### Search among crystals of four elements for a target maximum zone-centre phonon frequency without LO shift

Among 9 crystals of four elements, a crystal with a maximum zone-centre phonon frequency without LO shift of 390.59 cm⁻¹, within 20.00 cm⁻¹, is sought. Each maximum zone-centre phonon frequency without LO shift comes from a MACE-MPA-0 calculation in MACE, done one candidate after another. Values of the mean nearest-neighbour distance from earlier calculations are collected below for all candidates.

| candidate | mean nearest-neighbour distance (Å) |
|---|---|
| ZrTiFe2H2 (Amm2) | 1.882 |
| LaMgPO (R-3m) | 2.458 |
| Al5Ga5P2C6 (P3m1) | 2.054 |
| ZrHfPb2O6 (Fm-3m) | 2.255 |
| Ti4Ni3RuSi4 (Pm) | 2.417 |
| YAl4Ga3N8 (Cm) | 1.932 |
| Pt3Ir5WMo7 (Pm) | 2.709 |
| Sn2Pb2Te3Se (Pmmm) | 3.169 |
| Ti3MoCN3 (Amm2) | 2.092 |

Guiding the choice here is a trend from earlier results for crystals of four elements, in which a larger mean nearest-neighbour distance mostly comes with a lower maximum zone-centre phonon frequency without LO shift.

First, Ti3MoCN3 is calculated, giving 608.23 cm⁻¹. Since the result is too high, Ti4Ni3RuSi4 is chosen for its larger mean nearest-neighbour distance (2.417 Å). It gives 379.31 cm⁻¹. The search is complete, since this crystal's result is within the tolerance.